Selection among crystals of space group P-3m1 by shear modulus

The search covers 11 crystals of space group P-3m1. Target: a shear modulus of 24.7 GPa, tolerance 4.0 GPa. Each candidate is calculated separately with PBEsol in VASP.

For each candidate, mean nearest-neighbour distance is already available from earlier calculations:

\begin{tabular}{lr}
\hline
candidate & mean nearest-neighbour distance (Å) \\
\hline
LiSbS2 & 2.7008 \\
HfNb2C3 & 2.2400 \\
BaMg2Bi2 & 3.0687 \\
Y3CuAu2 & 2.9902 \\
AlInCu2S4 & 2.2134 \\
Zn2Cu3Pd & 2.4713 \\
CoAuSn2 & 2.6046 \\
Mg4ZnCdO6 & 2.1315 \\
Lu2O3 & 2.2151 \\
Ir3Si2 & 2.4138 \\
Cs2RbCl3 & 3.4462 \\
\hline
\end{tabular}

For crystals of space group P-3m1, earlier results show that those with a larger mean nearest-neighbour distance mostly have a lower shear modulus. The next candidate is chosen on this basis. Y3CuAu2 is calculated first. Its shear modulus is 35.1 GPa. The last value is too high. Moving to a larger mean nearest-neighbour distance, the next candidate is BaMg2Bi2, with 3.0687 Å. It gives 22.5 GPa. This crystal satisfies the requirement, so no further candidates are checked. Total: two runs.